**Finding the biaxial strain in the (001) plane at which SiO2 (P4_12_12) reaches a given electronic permittivity**

For SiO2 (P4_12_12), the biaxial strain in the (001) plane is sought at which the electronic permittivity comes to 2.217 within 0.005. The runs use PBEsol in VASP 6.6.1. Calculations are available only at the following settings: 0, +1.2, +2.4 and +3.6 %.

At 0 %, the first run yields 2.254. A value that is too high at an extreme setting leaves one direction open. The search moves to +2.4 %, which gives 2.184. A linear estimate from the last two runs points to about +1.3 %. The closest setting available is +1.2 %, which gives 2.218. The result meets the target of 2.217 within the tolerance, so no further run is needed. The search took three runs.